Calculations with PBEsol in VASP 6.6.1 are used to find the strain along [1-100] under uniaxial stress at which Zn8Se3S5 (P3m1) has a transverse strain of -0.440 %, to within 0.060 %. At settings other than -2, -1, +1 and +2 %, no runs could be done.

The search begins at +1 %, and the result there is -0.280 %.

Up to this point the value was too high. It is known that a crystal that is stretched in one direction usually shrinks across it, so the search moved to +2 % and obtained -0.569 %.

Both +1 % and +2 % miss the target of -0.440 %, one from above and one from below, and no setting lies between them. The closer one is +2 %, which gave -0.569 %. Drawing a straight line between the two results gives about +1.6 % for the target.